At which pressure does the mean nearest-neighbour distance of ZnO (wurtzite) reach 1.9204 Å, within 0.0020 Å? This section answers the question with LDA calculations in VASP. Keep in mind that the settings are fixed in advance. Only 0, 4, 8 and 12 GPa can be used.

At 0 GPa, the first run gives a value of 1.9499 Å. To correct a value that is too high, we use the fact that pressure usually brings the atoms closer together. This leads to 4 GPa, and the run gives 1.9348 Å.

From the last two runs, a linear estimate gives about 7.8 GPa. The run at 8 GPa, the nearest setting available, yields 1.9212 Å. Since this is close enough to 1.9204 Å, the search is complete.